The question here was which of the 12 crystals that contain molybdenum reaches a minimum direct gap of 0.635 eV to within 0.060 eV. I used LDA in SIESTA 5.4.2 and calculated the candidates one after the other.

From earlier calculations, I already knew the mean nearest-neighbour distance of each candidate. These values are listed here:

| candidate | structure | mean nearest-neighbour distance (Å) |
|---|---|---|
| MoTe4Br | P-1 | 2.7741 |
| Mo2Te3Se | P3m1 | 2.6572 |
| WMo3Te8 | Pmm2 | 2.7158 |
| Mo2TeS3 | Imm2 | 2.4414 |
| W2Mo2Te6SeS | Pm | 2.5911 |
| WMo3S8 | Imm2 | 2.3892 |
| WMoSe2S2 | P3m1 | 2.4404 |
| Mo2TeSeS2 | P3m1 | 2.4755 |
| MoO3 | P2_1/m | 1.7699 |
| MoTeSe | P6_3mc | 2.5986 |
| Ba2CaMoO6 | Fm-3m | 2.1451 |
| MoSn2 | P6_222 | 2.8724 |

My choice was guided by a trend in earlier results for crystals that contain molybdenum: those with a larger mean nearest-neighbour distance mostly have a smaller minimum direct gap. For Ba2CaMoO6, the first candidate, I got a minimum direct gap of 2.113 eV. The value was too high. I therefore picked MoSn2, with a larger mean nearest-neighbour distance of 2.8724 Å, and got 0.295 eV. From a linear estimate based on the last two results, the target should lie near a mean nearest-neighbour distance of 2.7364 Å. The closest remaining candidate was WMo3Te8, at 2.7158 Å, which gave 0.733 eV. I drew a straight line through my last two results, which reaches the target at a mean nearest-neighbour distance of roughly 2.7508 Å. I therefore chose MoTe4Br, whose mean nearest-neighbour distance is 2.7741 Å, and got 0.631 eV. That meets the target of 0.635 eV within the tolerance, so this is the crystal I wanted, found after four runs.